### Finding the biaxial strain in the (001) plane that gives MgZn2O3 (Imm2) a wanted mean nearest-neighbour distance

Question: at what biaxial strain in the (001) plane is the mean nearest-neighbour distance of MgZn2O3 (Imm2) equal to 1.9642 Å, within 0.0005 Å? Method: PET-OMAD-S calculations with UPET. Only the settings -1.6, -0.8, 0, +0.8 and +1.6 % are available for runs.

Start with +1.6 %: the result is 1.9749 Å. The current value is too high. Since stretching a crystal usually moves its atoms apart, we choose +0.8 %, and the result is 1.9729 Å. That step went the right way but not far enough, so we go on to 0 %. It gives 1.9701 Å. A linear estimate from the last two runs points to about -1.69 %, so we run at -1.6 %, the closest setting, and get 1.9642 Å. That is close enough to the target of 1.9642 Å, and we are done after four runs.

The following table summarises each run in the order of calculation.

\begin{tabular}{lr}
\hline
strain (\%) & mean nearest-neighbour distance (Å) \\
\hline
1.6 & 1.9749 \\
0.8 & 1.9729 \\
0 & 1.9701 \\
-1.6 & 1.9642 \\
\hline
\end{tabular}